The aim was to identify the pressure at which TaBi2SbO10 (P4mm) has a mean nearest-neighbour distance of 1.942 Å, within 0.002 Å. To this end, PBEsol calculations were carried out with VASP 6.6.1. The available settings are restricted to 0, 1.5, 3 and 4.5 GPa.

A value of 1.930 Å resulted from the initial run at 4.5 GPa.

The value obtained so far was too low. Since pressure usually brings the atoms closer together, the search moved to 1.5 GPa, which gave 1.945 Å.

Since the target is bracketed by the runs at 1.5 GPa and 4.5 GPa, a run at 3 GPa, between the two, was performed, yielding 1.937 Å.

The target of 1.942 Å falls between the results obtained with 1.5 GPa and 3 GPa, which are neighbouring settings, yet neither result lies within the tolerance. The nearer value, 1.945 Å, corresponds to 1.5 GPa. An estimate of approximately 2.1 GPa is obtained by linear interpolation.